### Finding the share of In replaced by Ti at which In2O3 (R-3c) reaches a chosen formation energy

We wish to determine the share of In replaced by Ti that brings the formation energy of In2O3 (R-3c) to −2.02 eV/atom, to within 0.06 eV/atom. The calculations are made in GPAW with PBEsol. In the present case, a calculation can be run at 0, 25, 50, 75 and 100 % only.

To begin with, we try 25 %, and the result is −1.92 eV/atom. We are above the target, and from one result we cannot yet tell the direction. We therefore calculate at 75 % as well, with the result −2.54 eV/atom. Since the results at 25 % and 75 % enclose the target, the next run is at 50 %, between the two. The result is −2.21 eV/atom. At this stage we have tried the neighbouring settings 25 % and 50 %. The target of −2.02 eV/atom lies between their results, but neither falls within the tolerance, so the search stops here. The nearest result belongs to 25 % and equals −1.92 eV/atom. A linear estimate places the target at roughly 34 %.

For reference, every run from the preceding steps is collected in the following table, in the order of execution.

| share replaced (%) | formation energy (eV/atom) |
|---|---|
| 25 | −1.92 |
| 75 | −2.54 |
| 50 | −2.21 |